Finding the biaxial strain in the (11-20) plane that gives InCuO2 (P6_3/mmc) the mean nearest-neighbour distance I want

The aim is to locate the biaxial strain in the (11-20) plane for which the mean nearest-neighbour distance of InCuO2 (P6_3/mmc) comes to 1.9129 Å within 0.0020 Å, using PET-MAD-S 1.6+D3(BJ) in UPET. The choice is restricted to -1.6, -0.8, 0, +0.8 and +1.6 %, since those are the only settings at which runs can be made.

Starting at +0.8 %, the calculation yields 1.9216 Å. Because stretching a crystal usually moves its atoms apart, a result that is too high points toward 0 %. Running that setting gives 1.9134 Å. That is within the tolerance of the target, so the search stops here.